The aim is to find the pressure at which TiCu (WC type) has a density of 6.558 g/cm³, to within 0.020 g/cm³. Each run uses r2SCAN in GPAW 26.7.0. Runs can be performed at 0, 1.5, 3 and 4.5 GPa and at no other settings.

The search begins at 0 GPa, which gives 6.510 g/cm³. It is established that pressure raises the density. With the value so far too low, the search continues at 3 GPa. The result is 6.671 g/cm³.

A straight line through the last two runs reaches the target at about 0.9 GPa. The nearest available setting is 1.5 GPa, which gives 6.592 g/cm³. No available setting reaches the target of 6.558 g/cm³ within the tolerance. It lies between the results for the neighbouring settings 0 GPa and 1.5 GPa. The closer of these is 1.5 GPa, which gives 6.592 g/cm³. By linear interpolation, the target would be reached at about 0.9 GPa.